Search for AlB7N8 (Imm2): at what pressure is the lattice parameter b equal to 24.6473 Å, within 0.1000 Å? Each run is an LDA calculation in CP2K. Runs are available only at 0, 1.5, 3 and 6 GPa.

The search starts at 0 GPa. The result is 25.6849 Å. So far the value is too high. The search moves to 3 GPa because pressure usually shortens the lattice parameters. Result: 24.0328 Å. The last two runs, joined by a straight line, point to about 1.9 GPa. The closest available setting is 1.5 GPa, which gives 24.7041 Å. That is close enough to 24.6473 Å. Search done after three runs.

The table below gives every run described above, in order.

| pressure (GPa) | b (Å) |
|---|---|
| 0 | 25.6849 |
| 3 | 24.0328 |
| 1.5 | 24.7041 |